Calculations with PBEsol in VASP 6.6.1 are used to determine the biaxial strain in the (0001) plane at which the mean nearest-neighbour distance of CdPbSeS (R3m) comes to 2.8322 Å, within a tolerance of 0.0010 Å. In answering it, we can draw only on calculations at -0.8, 0, +0.8 and +1.6 %, the settings at which runs are possible.

A first calculation at 0 % returns 2.8151 Å. The result up to this point is too low. It is known that stretching a crystal usually moves its atoms apart, so the setting has to be shifted accordingly, and with +0.8 % the calculation gives 2.8233 Å. A linear estimate from the last two runs places the target at roughly +1.67 %, so the next run is at the nearest available setting, +1.6 %. It gives 2.8316 Å. Since this is within the tolerance, no further runs are needed, and the search ends after three runs.

The runs described above are gathered in the table that follows, arranged in the order in which they were performed.

```
strain (%)	mean nearest-neighbour distance (Å)
0	2.8151
0.8	2.8233
1.6	2.8316
```